At which pressure does the lattice parameter c of Si4PbC7 (P-6) reach 6.219 Å? We allow a tolerance of 0.010 Å and find the answer with PET-OMat-S+D3(BJ) calculations in UPET. It helps to know from the start that runs are possible only at 0, 1, 2 and 3 GPa and at no setting in between.

To start, we run the calculation at 1 GPa. It gives 6.257 Å. Let us use what we know from physics. The current value is too high, and pressure usually shortens the lattice parameters. That points us toward 3 GPa, and the calculation gives 6.114 Å. If we draw a straight line through the last two results, it meets the target at roughly 1.5 GPa. We take the closest available setting, 2 GPa, and get 6.183 Å. Here no available setting gives the target. The neighbouring settings 1 GPa and 2 GPa give results on either side of 6.219 Å, yet both fall outside the tolerance. The nearest result comes from 2 GPa, which gives 6.183 Å. If we draw a straight line between the two results, it meets the target at about 1.5 GPa.